In this example we search 11 crystals that contain antimony for a mean nearest-neighbour distance of 2.41 Å, allowing 0.04 Å, and we calculate the mean nearest-neighbour distance of one candidate at a time with PET-MAD-S 1.6 in UPET. As a guide, the following table gives the known mean atomic mass of each candidate.

```
candidate          mean atomic mass (u)
AlSbPN (R3m)                         48
Cd2Sn2BiSb3 (C2)                    130
BSbAsP (R3m)                         60
InSb (NiAs type)                    118
YAl3Sb4 (Pmm2)                       82
K3SbS4 (I-43m)                       46
Na4NbSbAs4 (I222)                    61
Al3BSb4 (Pmm2)                       72
AlGa2SbP2 (Cm)                       58
GaIn2SbAs2 (I4mm)                    95
K2Pb2SbP (P3m1)                     108
```

Our choice is guided by earlier results for crystals that contain antimony, in which a higher mean atomic mass mostly went along with a larger mean nearest-neighbour distance. For the first candidate, AlSbPN, the mean nearest-neighbour distance comes to 2.13 Å. Since the value is too low, the search turns to a higher mean atomic mass, choosing Al3BSb4 (72 u). It gives 2.55 Å. By a linear estimate from the last two results, the target should lie at a mean atomic mass of about 64 u. The candidate left that comes nearest is Na4NbSbAs4, with 61 u, and its result is 2.69 Å. The result for Na4NbSbAs4 moved away from the target, against the rule of thumb, so the mean atomic mass is evidently not all that counts. We nevertheless continue the search. Since the result is too high, AlGa2SbP2 comes next. Its mean atomic mass of 58 u is lower. The calculation gives 2.41 Å. This crystal thus meets the target of 2.41 Å within the tolerance, and the search is complete after four runs.